This search looks for the share of Hg replaced by Cd at which the formation energy of ZnHgS2 (Cm) hits −0.72 eV/atom to within 0.01 eV/atom, using PBE as implemented in VASP. The setup allows runs at 0, 33.3, 66.7 and 100 % and at nothing in between.

At 33.3 % the result is −0.54 eV/atom.

Above target. To learn which way the value moves, we run at 100 % as well and obtain −0.71 eV/atom.

That is close enough to −0.72 eV/atom to count, so the search ends after two runs.